### The formation energy of crystals of space group I-42d and selection of a candidate with the target value

Which of 13 crystals of space group I-42d has a formation energy of -0.993 eV/atom, within 0.080 eV/atom, was determined by calculating the formation energy of the candidates one by one with PBEsol in VASP. The mean nearest-neighbour distance of each candidate, as known from earlier calculations, is listed in the following table.

```
candidate  mean nearest-neighbour distance (Å)
TlCuTe2                                 2.6342
Ga2SnTe                                 2.6488
GeSnN2                                  2.0385
YCuTe2                                  2.6737
Al2AsP                                  2.3949
Mg2SeS                                  2.4809
TiZnN2                                  1.9459
CaGeH2O4                                1.4325
CuInS2                                  2.3344
ZnCdTe2                                 2.6768
BaGeH2O4                                1.4746
SrGeH2O4                                1.4539
GePbP2                                  2.4712
```

Among crystals of space group I-42d, a larger mean nearest-neighbour distance has been found in earlier results to go mostly with a higher formation energy, and the selection was guided accordingly.

A value of -1.961 eV/atom was obtained for the first candidate, SrGeH2O4.

The value being below the target, the next candidate was GeSnN2, which has a larger mean nearest-neighbour distance (2.0385 Å). It gave 0.196 eV/atom.

The value being above the target, the next candidate was BaGeH2O4, which has a smaller mean nearest-neighbour distance (1.4746 Å). It gave -1.950 eV/atom.

As the value was too low, TiZnN2 was taken next because of its larger mean nearest-neighbour distance of 1.9459 Å. A value of -0.960 eV/atom was obtained.

With this value, the crystal sought was found, and no further candidates were examined.